Our task is to find the pressure for which the volume per atom of VW2Si6 (Immm) comes to 13.2 Å³, allowing a deviation of 0.1 Å³. The calculations are done with rev-vdW-DF2 in CP2K 2026.2. Only a fixed set of settings is available for the runs, namely 0, 4, 8, 12 and 16 GPa.

A first run at 0 GPa returns 13.4 Å³.

The result so far is too high. Since pressure lowers the volume per atom, the next setting should lie on the side that corrects this, so we ran 4 GPa, which gave 13.2 Å³.

That is close enough to the target of 13.2 Å³, and no further runs were needed. In total the search took two runs.